## ScAlO3 (C2/c): matching a target lattice parameter c by adjusting the pressure

Our aim is a lattice parameter c of 5.10 Å for ScAlO3 (C2/c), within 0.01 Å. The setting to vary is the pressure, and each run is a SevenNet-l3i5 calculation in SevenNet 0.13.0. Runs can be done at 0, 4, 8 and 12 GPa, but not at any setting in between or beyond.

We start at 0 GPa and get 5.14 Å. Physics helps here: pressure usually shortens the lattice parameters. As the current value is too high, we move to 8 GPa. The result is 5.05 Å. A straight line through the last two runs reaches the target at about 3.6 GPa. The nearest available setting is 4 GPa, which gives 5.10 Å. That meets the target of 5.10 Å. The search is complete after three runs.